**Finding the biaxial strain in the (0001) plane that gives Al2Ga2InN5 (R3m) the in-plane stress I want**

The aim is to locate the biaxial strain in the (0001) plane for which the in-plane stress of Al2Ga2InN5 (R3m) comes to 4.344 GPa within 1.000 GPa, using SevenNet-l3i5 in SevenNet 0.13.0. Runs are only possible at -2, -1, +1 and +2 %, so the answer has to come from one of those settings.

The first run, at -2 %, gives -10.890 GPa.

At this point the result is too low. We know that more stretching needs more tensile stress, so the search moves to +1 %, and that run gives 4.742 GPa.

That falls within the tolerance, so no further runs are needed.